In this part we want to find the share of Ca replaced by Pb at which the maximum zone-centre vibration frequency of CaSe (rock salt) reaches 140.5 cm⁻¹, within 6.0 cm⁻¹. To answer this we ran calculations with PET-OMAD-S in UPET 0.3.1. Only the settings 0, 25, 50, 75 and 100 % were possible for the runs.

The first run, at 0 %, gives 191.8 cm⁻¹. The value from the first run, at the extreme setting, was too high. With only one direction left to go, we moved on to 50 %. This run gave 155.7 cm⁻¹. Drawing a straight line through the last two results puts the target near 71 %, so we ran the closest available setting, 75 %, and got 141.4 cm⁻¹. We stopped here, since this result is within the tolerance. In total the search took three runs.